**A target electron affinity among films that contain sulfur**

Which of 9 films that contain sulfur has an electron affinity of 2.05 eV, within 0.09 eV? We calculate the electron affinity for one candidate at a time, with PBE+D4 in CP2K. The crystal structures come from an earlier relaxation with PBEsol. For each candidate, earlier calculations provide the band gap. We list these values below.

| candidate | crystal structure | film | band gap (eV) |
|---|---|---|---|
| BaCa2S3(11-20) | P-3m1 | 4.1 Å | 2.877 |
| CsAg3S2(100) | C2/m | 14.6 Å | 0.526 |
| Zn3SeS2(100) | Imm2 | 5.8 Å | 2.275 |
| Zn2SeS(11-20) | P3m1 | 7.8 Å | 2.475 |
| Au2S3(010) | Fdd2 | 10.6 Å | 0.337 |
| Mg3Te2S(11-20) | P3m1 | 4.4 Å | 2.665 |
| CdZnS2(11-20) | P3m1 | 7.9 Å | 2.247 |
| Zn2HgSeS2(100) | Imm2 | 7.9 Å | 1.580 |
| ZnS(10-10) | P6_3mc | 7.6 Å | 1.002 |

For films that contain sulfur, earlier results link the two properties: when the band gap is larger, the electron affinity is mostly smaller. We choose candidates with this in mind.

We start with CdZnS2(11-20). The result is 3.90 eV.

Too high. BaCa2S3(11-20) has a larger band gap, 2.877 eV. Its result is 1.82 eV.

Fit a straight line to the last two results. The target sits at a band gap of about 2.807 eV. Mg3Te2S(11-20), with 2.665 eV, is the best match left and yields 3.26 eV.

The search ends here without a match. The results so far and the search rule place the wanted band gap between 2.665 eV and 2.877 eV. No untried candidate falls in that range. The closest result is that of BaCa2S3(11-20), with 1.82 eV.